Search over share of Ta replaced by Zr for a target density of states near the Fermi level in TaC (rock salt)

The question addressed here is what share of Ta replaced by Zr gives TaC (rock salt) a density of states near the Fermi level of 0.310 states/eV per atom, within 0.007 states/eV per atom. It is answered by a sequence of PBEsol calculations in VASP. Calculations are available only at the following settings: 0, 33.3, 66.7 and 100 %.

The search begins at 33.3 %, where the result is 0.287 states/eV per atom. As the result falls short of the target and the direction of change is not yet known, a further run follows at 66.7 %, giving 0.245 states/eV per atom. A straight line through the last two runs reaches the target at about 15 %. The nearest available setting is 0 %, which gives 0.311 states/eV per atom. This is close enough to the target of 0.310 states/eV per atom to satisfy the tolerance. The search therefore ends, having required three runs.